The question here is which of the 9 films that contain oxygen comes to an electron affinity of 3.3 eV, to within 0.1 eV. Calculations are done one candidate at a time, with vdW-DF2 in SIESTA. Before these calculations, all geometries had been optimised using PBEsol.

Previous calculations supply the band gap of each candidate, shown in the table that follows.

```json
[
  {"candidate": "CaCdS2O8(010)", "crystal structure": "Amm2", "film": "3.5 Å", "band gap (eV)": 3.1},
  {"candidate": "Mg2SiGeO6(100)", "crystal structure": "–", "film": "10 Å, Ge at the surface", "band gap (eV)": 2.6},
  {"candidate": "CdSnO3(0001)", "crystal structure": "R-3", "film": "5.0 Å", "band gap (eV)": 1.9},
  {"candidate": "MgGeO3(001)", "crystal structure": "C2/c", "film": "10.2 Å", "band gap (eV)": 2.4},
  {"candidate": "Ba3In2O6(101)", "crystal structure": "I4/mmm", "film": "12.4 Å", "band gap (eV)": 1.0},
  {"candidate": "LuVO4(001)", "crystal structure": "I4_1/a", "film": "5.5 Å", "band gap (eV)": 3.0},
  {"candidate": "Mg5ZnO6(100)", "crystal structure": "C2/m", "film": "19.0 Å", "band gap (eV)": 3.5},
  {"candidate": "ZrHfO4(001)", "crystal structure": "P2_1/c", "film": "8.0 Å", "band gap (eV)": 3.2},
  {"candidate": "ZnCd2HgO4(11-20)", "crystal structure": "P3m1", "film": "8.7 Å", "band gap (eV)": 0.6}
]
```

The choice was guided by earlier results for films that contain oxygen: where the band gap is larger, the electron affinity is mostly smaller. Starting with LuVO4(001), the calculated electron affinity is 4.7 eV. With the result too high, the next choice is Mg5ZnO6(100), which has a larger band gap (3.5 eV). The calculation gives 1.7 eV. Taking the last two results as points on a straight line places the target at a band gap near 3.2 eV. With 3.2 eV, ZrHfO4(001) is the nearest remaining candidate. It gives 3.3 eV. The result lies within the tolerance, which makes this the crystal being looked for.